# Selection from crystals that contain gallium for a given band gap

9 crystals that contain gallium are candidates. Target band gap: 1.83 eV, within 0.09 eV. Each is calculated in turn with LDA in VASP 6.6.1. Each candidate already has a calculated formation energy, listed below.

```
candidate           formation energy (eV/atom)
Al3Ga5As5P3 (P3m1)                       -0.40
Ga2InAs2N (P3m1)                         -0.05
AlGaIn2N4 (P-4m2)                        -0.68
Ga2PtRu (P4/mmm)                         -0.49
YScAlGaN4 (Pm)                           -1.50
ScGa2InO6 (P-3m1)                        -2.60
GaAuTe2 (P3m1)                           -0.08
ScGa3O6 (R3)                             -2.64
GaInCu2O4 (P-3m1)                        -1.47
```

For crystals that contain gallium, earlier results link a higher formation energy mostly to a smaller band gap, which guides the next choice. Start with ScGa2InO6. Its band gap is 2.28 eV. To bring the result down, GaInCu2O4 was tried, having a higher formation energy of -1.47 eV/atom. It gives 0.65 eV. That is too low, so the next candidate has a lower formation energy: YScAlGaN4, with -1.50 eV/atom. It gives 1.87 eV. This is the crystal sought, found after three runs.